## Finding the share of Al replaced by In that gives AlN (zinc blende) a wanted volume per atom

At which share of Al replaced by In does the volume per atom of AlN (zinc blende) reach 12.95 Å³, within 0.30 Å³? We answer this with r2SCAN calculations in the unnamed code. Keep in mind that runs can be done at 0, 25, 50, 75 and 100 % and nowhere in between.

We start at 75 % and get 14.12 Å³. We are too high, and a single run says nothing about the direction. So we also run at 100 %, which gives 15.62 Å³. A linear estimate from the last two runs points to about 56 %, so we run at 50 %, the closest setting, and get 12.78 Å³. That is close enough to 12.95 Å³, so we stop.